**Screening crystals of four elements for a target refractive index at 193 nm**

Among 15 crystals of four elements, the one with a refractive index at 193 nm of 2.31, within 0.03, was sought by calculating one candidate after another with HSE06 in VASP. The following table gathers the band gap of the candidates, taken from earlier calculations.

| candidate | band gap (eV) |
|---|---|
| Al2TeSeS (Cc) | 3.452 |
| K2TaNbO6 (R3m) | 3.632 |
| ZnCu2GeS4 (I-42m) | 1.794 |
| Rb2KNb3O9 (P3m1) | 4.102 |
| Mg3ZnSe2S2 (Cmm2) | 3.453 |
| CuSiBiS (R3m) | 0.878 |
| SrCaTi2O6 (P4/mmm) | 3.362 |
| Ti2SnPbO6 (I4mm) | 2.397 |
| Mg5HgSe2S4 (P3m1) | 2.237 |
| CdCu2SiTe4 (Ama2) | 1.240 |
| CuBSeS (P-4) | 2.587 |
| AlGaAg2Se4 (I-4) | 1.893 |
| AlGa2Ag3S6 (P31c) | 2.108 |
| Mg4ZnSnO6 (P-3m1) | 0.847 |
| MgBe3Ge4P8 (C2) | 1.762 |

For crystals of four elements, previous results indicate that the refractive index at 193 nm is mostly higher when the band gap is larger, and the search made use of this. The first candidate is ZnCu2GeS4, whose refractive index at 193 nm comes out as 2.50. Since the result lies above the target, the next candidate has a smaller band gap. It is CdCu2SiTe4, at 1.240 eV, and it gives 1.89. A straight line through the last two results puts the target at a band gap of about 1.621 eV. Of the candidates left, MgBe3Ge4P8 comes nearest, at 1.762 eV, and it gives 2.32. This crystal meets the target within the tolerance and ends the search.